For 9 crystals of space group Cm that contain carbon, the density is computed candidate by candidate with PBEsol in SIESTA 5.4.2 until one reaches 5.42 g/cm³ within 0.30 g/cm³. The mean atomic mass of each candidate is known beforehand and listed below.

| candidate | mean atomic mass (u) |
|---|---|
| Ta2W3CN4 | 98.15 |
| GePb2C | 124.76 |
| ZrHf5C3N3 | 88.48 |
| SiC | 20.05 |
| Ta2V3CN4 | 58.28 |
| Si2GeC | 35.20 |
| Si5Ge2C3 | 32.17 |
| ZrHf5C5N | 88.14 |
| Si3Ge3SnC | 54.11 |

The selection is guided by earlier results for crystals of space group Cm that contain carbon: in these, mean atomic mass and density mostly increase together.

1. Starting with Ta2V3CN4, the density is 10.16 g/cm³.
2. Since the result is too high, the next candidate has a lower mean atomic mass. Si5Ge2C3, with 32.17 u, gives 3.84 g/cm³.
3. Assuming a straight line through the last two results, the target lies at a mean atomic mass of about 38.70 u. Si2GeC (35.20 u) is closest and yields 3.89 g/cm³.
4. The last value lies below the target. Moving to a higher mean atomic mass, Si3Ge3SnC (54.11 u) is calculated, and 4.59 g/cm³ is obtained.

Over four runs, the search yields no match. A mean atomic mass between 54.11 u and 58.28 u is indicated for the sought crystal by the data obtained and by the search rule. Among the untried candidates, none lies within these bounds. Si3Ge3SnC gives the closest result, 4.59 g/cm³.